The biaxial strain in the (11-20) plane at which the electronic permittivity of K3I2Cl (P-3m1) reaches 2.79, within 0.01, was determined from PBEsol calculations performed with the unnamed code. Runs can be performed only at the settings -2.4, -1.2, 0, +1.2 and +2.4 %, and no intermediate values are accessible.

The first calculation, performed at 0 %, yielded 2.81. A second run at −1.2 % was made to determine the direction, since the first value was too high. It yielded 2.83. Linear estimation from the last two runs gives approximately +1.2 %. The calculation was therefore performed at +1.2 %, the nearest setting available, and gave 2.79. The target of 2.79 is thus met within the tolerance, and the search was concluded after three runs.